Selecting among crystals of space group I-4 by their band gap

The aim is to find, among 13 crystals of space group I-4, a crystal whose band gap is 2.727 eV to within 0.200 eV. Candidates were calculated one after another using r2SCAN in the unnamed code. The crystal structures used here had previously been relaxed with PBE. For every candidate, the mean atomic mass is known beforehand and given below.

```
candidate   mean atomic mass (u)
Mg4SiGeO8                   23.3
Zn4SiGeO8                   35.0
GeSn5C4                     71.4
Ga2CdSe4                    81.1
SiGeSn4C4                   62.4
ZnCu2PbS4                   66.0
HfSi5N8                     30.8
Si5GeC4                     26.1
Si5GeN8                     23.2
Cu4SiGeO8                   34.5
BaSrRuSnO6                  54.1
AlGaAg2Se4                  78.5
ZrSi5N8                     24.6
```

For crystals of space group I-4, earlier results indicate that the band gap is mostly smaller where the mean atomic mass is higher. The choice of candidates follows this tendency.

The search begins with HfSi5N8, which gives 3.879 eV. The next candidate is BaSrRuSnO6, selected for its higher mean atomic mass of 54.1 u, since the previous value was too high. Its result is 0.215 eV. Linear estimate from the last two points: target at a mean atomic mass of about 38.1 u. Closest remaining candidate: Zn4SiGeO8, at 35.0 u. Result: 2.763 eV. The result falls within the tolerance, so this crystal is the one that was looked for, and the search ends after three runs.